The search is for one of 10 crystals of space group Imm2 with a formation energy of -2.7762 eV/atom, give or take 0.0400 eV/atom. Each candidate is calculated in turn with MS2 in VASP.

The mean nearest-neighbour distance of every candidate is known from previous calculations. Here they are:

```
candidate	mean nearest-neighbour distance (Å)
Al3Ga2AsN4	1.977
Cd5Te2Se2S	2.667
Hg5Te2Se2S	2.683
Al3Ga2Sb4As	2.605
Si7GeSn2	2.425
Al3Ga2AsP4	2.375
Si3GeSn2	2.476
GeSn2Pb3	2.795
MgSiO3	1.809
AlGa2Sb2As	2.560
```

Previous results give us a rule of thumb for crystals of space group Imm2. When their mean nearest-neighbour distance is larger, their formation energy is mostly higher too, and this guides the choice.

Si3GeSn2 goes first, and its formation energy comes out at 0.1679 eV/atom.

The value lies above the target. A crystal with a smaller mean nearest-neighbour distance should help, so MgSiO3 (1.809 Å) is next, giving -2.7573 eV/atom.

That settles it: this crystal is the one we were after.